Which of 8 films that contain carbon has an electron affinity of 3.2 eV, within 0.1 eV? We calculate the electron affinity for one candidate at a time, with MS2 in VASP. We did not relax the structures again. They had been relaxed with PBEsol before.

For each candidate, earlier calculations provide the band gap. The following table collects them.

```
candidate        crystal structure                     film  band gap (eV)
K4SeC4S3N4(010)                  –  13 Å, Se at the surface            4.5
K4TeC4S3N4(010)                  –  13 Å, Te at the surface            4.0
KCSN(010)                        –   13 Å, S at the surface            4.6
BC2N(110)                   P222_1                   12.8 Å            0.6
K4C4S3N4O(010)                   –   13 Å, O at the surface            4.8
Si3GeC2(010)                    Cc                   10.1 Å            0.2
TiSiC2(11-20)                 P3m1                    9.7 Å            1.1
SiC(10-10)                  P6_3mc         10.7 Å, H-capped            2.9
```

We choose the next candidate with a rule from earlier results. For films that contain carbon, the electron affinity is mostly smaller when the band gap is larger.

We begin with K4SeC4S3N4(010) and obtain 1.6 eV.

This lies below the target. So we move to a smaller band gap. SiC(10-10) has 2.9 eV and gives 2.4 eV.

The straight line through the last two results reaches the target at a band gap of about 1.3 eV, and TiSiC2(11-20) (1.1 eV) is closest among those left. It gives 3.2 eV.

So this is the crystal we were looking for.